We have 11 crystals that contain magnesium. We want one with a maximum zone-centre phonon frequency without LO shift of 285 cm⁻¹, give or take 20 cm⁻¹. Each candidate is calculated separately with SevenNet-l3i5 in SevenNet. Before we start, let us look at what is known. Earlier calculations provide the bulk modulus of each candidate. The table lists them.

| candidate | bulk modulus (GPa) |
|---|---|
| MgGaInS4 (R3m) | 65.3 |
| LaMg7 (P4/mmm) | 34.9 |
| MgZn2CdO4 (Amm2) | 103.2 |
| MgGeN2 (R-3m) | 178.2 |
| MgZnCdO3 (P3m1) | 149.0 |
| MgHf4Pt (C2/m) | 110.8 |
| SrMg (CsCl type) | 22.5 |
| MgZnF4 (Cmmm) | 94.3 |
| Mg2SiGeO6 (Cc) | 95.9 |
| Sr3MgNb2O9 (P-3m1) | 133.0 |
| Mg4Sb2O (I4/mmm) | 65.8 |

Here is a useful pattern from earlier results. Among crystals that contain magnesium, the maximum zone-centre phonon frequency without LO shift is mostly higher when the bulk modulus is higher. This guides the search.

First we calculate Sr3MgNb2O9. The result is 811 cm⁻¹. The target is lower than this. We move to a crystal with a lower bulk modulus. That is LaMg7, at 34.9 GPa. The result is 204 cm⁻¹. By a straight line through the last two points, the target lies near 48.0 GPa in bulk modulus. MgGaInS4 (65.3 GPa) is nearest and gives 368 cm⁻¹. This search ends without finding the wanted crystal. The results so far narrow the bulk modulus down to a range. The search rule narrows it in the same way. That range runs from 34.9 GPa to 65.3 GPa. No untried candidate has a bulk modulus inside it. The closest we came was LaMg7, at 204 cm⁻¹.